**A target effective hole mass among crystals of three elements**

We search 9 crystals of three elements for an effective hole mass of 0.34 mₑ, within 0.04 mₑ. Candidates are calculated one by one with PBEsol+D3(BJ) in GPAW 26.7.0. The geometries come from an earlier relaxation with PBE+D3(BJ). We already know the band gaps from earlier calculations. They are:

| candidate | band gap (eV) |
|---|---|
| ZnSiN2 (R3m) | 0.704 |
| Ga4Se3S (Pm) | 0.854 |
| CdHg3I8 (P-42m) | 1.164 |
| Cd2HgCl6 (C2/m) | 2.517 |
| SbAsI6 (R3) | 1.835 |
| ZnSnO2 (P4mm) | 1.392 |
| Bi2Te2S (R3m) | 0.523 |
| Ga3InS4 (P3m1) | 1.139 |
| Sn2SeS3 (Cm) | 0.883 |

Among crystals of three elements, those with a larger band gap mostly have a larger effective hole mass, according to earlier results. The search follows this.

The first candidate is SbAsI6. Its effective hole mass comes out as 0.93 mₑ.

The result exceeds the target, so a smaller band gap is needed. Ga3InS4 has 1.139 eV and gives 0.34 mₑ.

This crystal fits. No further candidate is needed.